For PbAs2S4 (Pnma), we search for the pressure that gives a minimum direct gap of 0.844 eV within 0.010 eV, calculating each setting with LDA in VASP. Keep in mind that the geometries come from a PBE relaxation carried out beforehand. Keep in mind that calculations are available only at 0, 2, 4 and 8 GPa, so the answer has to be one of these settings.

Starting at 0 GPa, we find 0.869 eV. Result of the first run, at an extreme setting: too high. Settings on one side are therefore excluded, and 2 GPa is run next. It gives 0.806 eV. There is no setting that works. The target of 0.844 eV falls between the results of the neighbouring settings 0 GPa and 2 GPa, and neither result is close enough. We take 0 GPa, the closer of the two, which gives 0.869 eV. Connecting the two results with a straight line, the target is reached at about 0.8 GPa.